To find out which pressure gives Os (hcp) a lattice parameter a of 2.732 Å, within 0.001 Å, we carry out a series of r2SCAN calculations in VASP. Calculations are available only at the following settings: 0, 1.5, 3 and 6 GPa.

At 6 GPa, the first run gives 2.726 Å. The value so far is too low. Since pressure usually shortens the lattice parameters, the next setting to try is 1.5 GPa, which gives 2.736 Å. A linear estimate from the last two points puts the target near 3.3 GPa, so we run at 3 GPa, the closest setting, and obtain 2.732 Å. With that, the target is met within the tolerance, and the search ends.